## Search over strain along [010] under uniaxial stress for a target mean nearest-neighbour distance of Pd2SiGe (Pmn2_1)

The task is to find the strain along [010] under uniaxial stress at which Pd2SiGe (Pmn2_1) has a mean nearest-neighbour distance of 2.517 Å, within 0.001 Å. The calculations use PBE in GPAW 26.7.0. The available settings are limited to 0, +1, +2 and +3 %.

The search starts at 0 %. The result is 2.495 Å.

So far the value is too low. It is known that stretching a crystal usually moves its atoms apart. This points to +2 % as the next setting. The result is 2.509 Å.

By a straight line through the last two results, the target lies at about +3.1 %. The nearest setting available is +3 %. There the result is 2.517 Å.

This matches the target of 2.517 Å within the tolerance. The search stops here.